Biaxial strain in the (001) plane required for a given volume per atom in Si4GeSnC4 (Imm2)

The search determines the biaxial strain in the (001) plane at which the volume per atom of Si4GeSnC4 (Imm2) reaches 12.83 Å³ to within 0.05 Å³, using PET-OMat-S calculations in UPET. Results are available solely for -3, -1.5, 0, +1.5 and +3 %.

Run one, at 0 %, gives 13.31 Å³.

The value so far is too high. Since stretching a crystal usually gives it more volume, the next run uses -1.5 %, which gives 13.08 Å³.

A linear estimate places the target at about -3.1 %. The run at the nearest setting, -3 %, yields 12.86 Å³.

This is within the tolerance of the target, and the search ends.

The table below gives every run in sequence.

\begin{tabular}{lr}
\hline
strain (\%) & volume per atom (Å³) \\
\hline
0 & 13.31 \\
-1.5 & 13.08 \\
-3 & 12.86 \\
\hline
\end{tabular}